### Screening crystals that contain tin by mean nearest-neighbour distance

Question: which of 13 crystals that contain tin has a mean nearest-neighbour distance of 2.74 Å, within 0.04 Å? The mean nearest-neighbour distance is calculated one candidate at a time with r2SCAN in the unnamed code.

Known mean atomic mass of each candidate:

```
candidate   structure  mean atomic mass (u)
PdPtSn2         P-3m1                 134.7
SiGeSn             Cm                  73.1
Ag5Sn             R32                 109.7
NiCuAgSn        F-43m                  87.2
Li2SnN2         P-3m1                  32.1
Hg3SnS4          Cmmm                 106.1
Cu2SnO4        spinel                  44.3
Si2GeSnO8          P1                  31.3
Si5Ge6Sn         P3m1                  57.9
HfSiGeSnO8       Imm2                  43.8
Si2SnC           P31m                  46.7
ZrSiGeSnO8        P-1                  36.6
MgZnSn2O6          R3                  42.3
```

Earlier results for crystals that contain tin show that those with a higher mean atomic mass mostly have a larger mean nearest-neighbour distance. This guides the choice of the next candidate. SiGeSn is calculated first and gives 2.47 Å. Too low, so a crystal with a higher mean atomic mass is next: NiCuAgSn (mean atomic mass 87.2 u). It gives 2.69 Å. Too low. Hg3SnS4, whose mean atomic mass is 106.1 u, is higher in mean atomic mass and gives 2.74 Å. That is within the tolerance around the target of 2.74 Å, so this crystal is the answer. The search took three runs.